This search looks for the pressure that gives HgO (C2/c) a band gap of 1.14 eV, to within 0.02 eV. Each run is an r2SCAN-L calculation in VASP. The calculations used structures relaxed beforehand with HSE06+D3. Runs can be made at 0, 1.5, 3, 4.5 and 6 GPa only.

The first run, at 0 GPa, gives 1.46 eV. A result that is too high at an extreme setting leaves settings on one side only. The search therefore continued with 3 GPa. This run gave 1.30 eV. The last two runs define a straight line. It meets the target at about 6.0 GPa. The next run is at 6 GPa, the nearest setting. The result is 1.15 eV. The value is within the tolerance of the target, so the search stopped.